### The maximum zone-centre phonon frequency without LO shift of MgI2 (CdI2 type) as the biaxial strain in the (0001) plane is varied

We want to know the biaxial strain in the (0001) plane for which the maximum zone-centre phonon frequency without LO shift of MgI2 (CdI2 type) comes to 251 cm⁻¹ within 1 cm⁻¹. Calculations with PBE+D3(BJ), carried out in VASP, will tell us. The set of possible settings is fixed: runs can be made at -1.2, 0, +1.2 and +2.4 %, but not at any other value.

At 0 %, where we start, the calculation gives 267 cm⁻¹. That is above the target, but one point is not enough to know in which direction to move. A second run at +1.2 % gives 259 cm⁻¹. The linear estimate based on the last two runs is about +2.4 %. Since +2.4 % is the nearest setting we have, we run there and find 251 cm⁻¹. This meets the target of 251 cm⁻¹ within the tolerance, and the search is complete.